Here the aim is to adjust the strain along [1-100] under uniaxial stress until the minimum direct gap of WMoTe3S (P3m1) comes within 0.007 eV of 0.699 eV. Each run is a calculation with rVV10 in the unnamed code. In the present case, a calculation can be run at -2, -1, 0, +1 and +2 % only.

A first calculation is made at 0 %. The result is 0.662 eV.
This is too low. Since a single run does not tell us in which direction to go, we make a second run at +2 %, which gives 0.592 eV.
A linear estimate from the last two runs places the target near −1.1 %. The closest setting we can use is −1 %, and there the result is 0.698 eV.
This is within the tolerance of the target, so the search ends here after three runs.

All of the calculations described above are gathered below, listed in the order in which they were made.

| strain (%) | minimum direct gap (eV) |
|---|---|
| 0 | 0.662 |
| 2 | 0.592 |
| −1 | 0.698 |